For GaGe2BiTe5 (P3m1), the biaxial strain in the (0001) plane is sought that gives a density of 7.07 g/cm³, with a tolerance of 0.04 g/cm³. All runs use rev-vdW-DF2 in VASP. No setting other than -4.5, -3, -1.5 and 0 % can be used in the runs.

Run 1, at −3 %, gives 6.97 g/cm³.

At this stage the result is too low, and stretching a crystal usually lowers its density. Setting −4.5 % is therefore run next. It gives 7.15 g/cm³. The search ends without a match. Settings −4.5 % and −3 % are adjacent, and their results bracket the target of 7.07 g/cm³, yet both fall outside the tolerance. The closest is −4.5 %, giving 7.15 g/cm³. Linear interpolation between them places the target at about −3.8 %.